Among 15 crystals of 5 elements, we seek one whose effective hole mass is 0.256 mₑ within 0.050 mₑ, calculating candidates one by one with PBEsol in VASP.

From earlier work, the band gap is available for each of the candidates, and is collected in the following table.

| candidate | structure | band gap (eV) |
|---|---|---|
| HfSi2Ge2Sn3O16 | Pmm2 | 1.71 |
| ZnAlCdAgS4 | I-4 | 1.50 |
| Cs2SnPbI5Br | Pmmm | 0.63 |
| Al2B2Sb2AsP | R3m | 0.57 |
| Zr2Zn2CuAg3Se8 | C2 | 0.78 |
| Y3ScAl4In4N12 | P3m1 | 1.51 |
| Al4GaIn3As2P6 | Pm | 0.85 |
| Cd2GeSnAsP3 | P1 | 0.34 |
| K2SnPbIBr5 | Pmmm | 0.57 |
| Mg5PbTeSe4S | Cm | 1.42 |
| NaLiHf4Bi2O12 | Pm | 3.44 |
| Cs2CdPbBr5Cl | Pmmm | 0.57 |
| BaCaZrHfO6 | I-4 | 3.88 |
| BaCSIN | P2_1/m | 3.31 |
| Cd4SiGe3As4P4 | P1 | 0.45 |

In earlier results for crystals of 5 elements, the band gaps and effective hole masses have mostly risen together, a larger band gap usually meaning a larger effective hole mass. The selection follows this pattern. For Cs2CdPbBr5Cl, the first crystal calculated, the effective hole mass is 0.181 mₑ. As the result falls short of the target, the next candidate should have a larger band gap. Al4GaIn3As2P6, with 0.85 eV, yields 0.233 mₑ. As the value lies within the tolerance of the target, this crystal is the one sought, found after two runs.